I am looking for a crystal among 12 crystals of space group R3 whose shear modulus is 24.70 GPa, give or take 3.00 GPa. Each candidate is calculated separately with PET-MAD-S 1.6 in UPET 0.3.1.

For each candidate, the mean nearest-neighbour distance is known from earlier calculations:

```
candidate,mean nearest-neighbour distance (Å)
Hf3Si3N8,1.798
CuAuSn2,2.647
NaLiVBiO6,1.936
Al2GaInSe6,2.555
Pt4Pb7Sb,2.743
AlGaIn2O6,1.975
ZrCdAu6Se6,2.521
MgCdSn2O6,2.065
Li2NbVO6,1.837
Li2NbBiO6,1.964
W2MoN3,1.974
Ge7Te6Se,2.750
```

Earlier results for crystals of space group R3 show that those with a larger mean nearest-neighbour distance mostly have a lower shear modulus. This relation guides the choice among the candidates.

Starting with Al2GaInSe6, I obtain a shear modulus of 29.29 GPa. Above the target, so next comes CuAuSn2, whose mean nearest-neighbour distance is larger at 2.647 Å. It gives 24.03 GPa. That matches the target of 24.70 GPa, and the search ends after two runs.